Among 9 crystals with the zinc-blende structure, one with a minimum direct gap of 5.7 eV to within 0.1 eV is sought. Candidates are calculated one after another, using HSE06@PBE in GPAW. Geometries were taken from a prior relaxation with LDA.

The following table lists the mean atomic mass, already known, for each candidate.

| candidate | mean atomic mass (u) |
|---|---|
| AlN | 20.49 |
| ZnSe | 72.18 |
| AlP | 28.98 |
| AlAs | 50.95 |
| ZnO | 40.69 |
| AlSb | 74.37 |
| CdSe | 95.69 |
| MgO | 20.15 |
| BSb | 66.28 |

Among crystals with the zinc-blende structure, a higher mean atomic mass has in earlier results mostly gone with a smaller minimum direct gap, and the choice is made accordingly.

1. The search begins with ZnSe, which gives 2.5 eV.
2. The result is too low. The next candidate therefore has a lower mean atomic mass: AlN, at 20.49 u, which gives 5.7 eV.

The result agrees with the target of 5.7 eV within the tolerance, and this crystal is therefore the one that was sought.